NaH (rock salt): choosing the biaxial strain in the (001) plane to obtain a given minimum direct gap

Calculations with Quantum ESPRESSO, using PBE, are employed to determine the biaxial strain in the (001) plane at which the minimum direct gap of NaH (rock salt) equals 4.643 eV to within 0.004 eV. Calculations are, however, available only at -1, 0, +1 and +2 %, so the answer must be drawn from these settings alone.

We begin at 0 %, which gives 4.612 eV. The value falls short of the target. Since one run alone does not reveal the direction of change, a further calculation is performed at +1 %, yielding 4.582 eV. A straight line through the last two runs reaches the target at about -1.0 %. The nearest available setting is -1 %, which gives 4.643 eV. With the target met to within the tolerance, nothing further is required.